Finding the pressure for a target minimum direct gap in KAuSeO6 (P312)

The task is to find the pressure that gives KAuSeO6 (P312) a minimum direct gap of 1.96 eV. The result may differ from the target by 0.01 eV. Each run uses MS2 in GPAW 26.7.0. The crystal structures had been relaxed beforehand with a different method, PBE. Runs can be carried out at 0, 4, 8 and 12 GPa and at no other settings.

The first setting tried is 0 GPa. The calculation gives 1.87 eV. The first run was made at a setting at one end of the range, and its value was too low, so only settings on one side remain. The next run therefore uses 4 GPa, which gives 1.96 eV. This is within the tolerance of the target. The search stops here.